## Finding the strain along [0001] under uniaxial stress that gives LaYAl2O6 (R32) a chosen transverse strain

In this search, the setting that changes is the strain along [0001] under uniaxial stress, and the goal is a transverse strain of −0.157 % for LaYAl2O6 (R32), within 0.040 %. All runs use PBEsol in VASP 6.6.1. The calculations can only be carried out at a fixed set of settings, namely -2, -1, +1 and +2 %.

A first calculation at −2 % yields 0.393 %. With the current result too high, physics offers a clear hint: a crystal that is stretched in one direction usually shrinks across it. Following that hint, the search moves to +1 %, which gives −0.183 %. The value now falls within the accepted range around the target, so the search is complete after two runs. Interpolated between the runs, the point of exactly −0.157 % lies near +0.86 %.